Matching a set minimum direct gap for AgBr (rock salt) by varying the pressure

The aim is to find the pressure at which the minimum direct gap of AgBr (rock salt) reaches 3.91 eV, to within 0.02 eV. This is determined from calculations with G0W0@PBE in ABINIT 10.8.3. The geometries come from an earlier relaxation with r2SCAN. The settings open to calculation are limited to 0, 1.5, 3 and 6 GPa.

A first run at 0 GPa yields 3.73 eV. A value below the target from the first run, taken at an end of the range, leaves only one direction open. Next in that direction is 1.5 GPa, with a result of 3.83 eV. A linear estimate from the last two runs puts the target at roughly 2.7 GPa. The closest setting available is 3 GPa, and it gives 3.92 eV. As this is within the tolerance around the target, the search ends.

The table below gives every run, in chronological order.

| pressure (GPa) | minimum direct gap (eV) |
|---|---|
| 0 | 3.73 |
| 1.5 | 3.83 |
| 3 | 3.92 |